## InAlSb2 (I-42d): finding the biaxial strain in the (001) plane that gives a chosen band gap

I looked for the biaxial strain in the (001) plane at which InAlSb2 (I-42d) has a band gap of 0.18 eV, allowing 0.02 eV either way, and used PBEsol in VASP for every run. Runs can be done at 0, +1, +2 and +3 % and at no other setting.

At +2 %, the first run gave 0.29 eV. The result lies above the target, but one run says nothing about the direction, so I added a run at 0 %. That gave 0.54 eV. A straight line through the last two runs reaches the target at about +2.9 %. The nearest setting available is +3 %, and it gave 0.17 eV. Since this lies within the tolerance, no further runs were needed. The search took three runs in total.